Among 8 crystals that contain chlorine, the task is to find a crystal whose band gap is 8.553 eV to within 0.100 eV. The band gap is calculated with PBE0, in PySCF, candidate by candidate. All structures were relaxed with r2SCAN before these calculations.

The table gives the known mean atomic mass for every candidate.

| candidate | mean atomic mass (u) |
|---|---|
| CuCl (wurtzite) | 49 |
| K3I2Cl (P-3m1) | 68 |
| LiCl (rock salt) | 21 |
| CsCdCl3 (cubic perovskite) | 70 |
| CsSnBrCl2 (P4/mmm) | 80 |
| LaTeCl (P4/nmm) | 101 |
| CuCl (zinc blende) | 49 |
| AgCl (rock salt) | 72 |

Earlier results suggest that, within crystals that contain chlorine, the band gap is mostly smaller where the mean atomic mass is higher. This informs the next choice.

Candidate one is K3I2Cl: 5.507 eV. The last result is too low, so a crystal with a lower mean atomic mass comes next: CuCl (wurtzite), at 49 u. It gives 2.501 eV. The result for CuCl (wurtzite) moved away from the target, against the rule of thumb, so the mean atomic mass is not all that counts. The search continues. As the value is below the target, LiCl is chosen next for its lower mean atomic mass of 21 u. It yields 8.548 eV. The result is close enough to the target, and the search among crystals stops here.